### Screening crystals of two elements for a target density

Among 9 crystals of two elements, we want one with a density of 5.519 g/cm³, accepting a deviation of up to 0.300 g/cm³. The candidates are run one by one with PBEsol in VASP.

The mean atomic mass is already known for each candidate and is listed in the table below.

| candidate | mean atomic mass (u) |
|---|---|
| NaAg (Fd-3m) | 65 |
| Al2Cu (P-1) | 39 |
| Cd3Se (I4/mmm) | 104 |
| YHf3 (Cu3Au type) | 156 |
| ScB2 (P6/mmm) | 22 |
| GaSb2 (I4/mcm) | 104 |
| FeB2 (P6/mmm) | 26 |
| SrTl3 (Cu3Au type) | 175 |
| PdRh (R-3m) | 105 |

Within crystals of two elements, earlier results link a higher mean atomic mass to a higher density in most cases. This relation shapes the choice of candidates. For the first candidate, Cd3Se, the result is 7.454 g/cm³. The target lies lower, so we went to a crystal with a lower mean atomic mass: NaAg, at 65 u, which gives 5.326 g/cm³. That matches the target of 5.519 g/cm³ within the tolerance, and the search ends after two runs.